# Finding the share of In replaced by Al that gives In4SbAsP2 (Pmm2) a target bulk modulus

Here we search for the share of In replaced by Al that brings the bulk modulus of In4SbAsP2 (Pmm2) to 55 GPa within 1 GPa, using PET-OMat-S in UPET 0.3.1. Keep in mind that runs are possible only at 0, 25, 50, 75 and 100 %.

At 100 %, the starting point, the result is 68 GPa. The first run used a setting at one end of the range, and its value came out too high. That leaves only settings on one side, so the next run uses 50 %, which gives 58 GPa.

Drawing a straight line through the last two points, we expect the target at about 35 %. At 25 %, the nearest setting we can use, the result is 53 GPa. Neither 25 % nor 50 % comes within the tolerance, although the target of 55 GPa lies between their results. The closest is 25 %, with 53 GPa. A straight line between the two results reaches 55 GPa at about 35 %.